Thickness of a film with (0001) faces required for a target mean nearest-neighbour distance in Al2O3 (R-3c)

The aim is the thickness of a film with (0001) faces at which Al2O3 (R-3c) has a mean nearest-neighbour distance of 1.7438 Å, within 0.0030 Å. Runs with PBEsol in VASP are used to find it. Runs are available only at 4.3, 6.5, 8.7 and 10.8 Å.

A first calculation at 10.8 Å yields 1.8083 Å. The starting setting lay at the limit of the range, and its value exceeded the target. All remaining candidates lay on one side of it. 8.7 Å was tried next and gave 1.7965 Å. The change was in the right direction but too small. Going further, to 4.3 Å, gives 1.7427 Å. This meets the target of 1.7438 Å within the tolerance, and the search stops after three runs.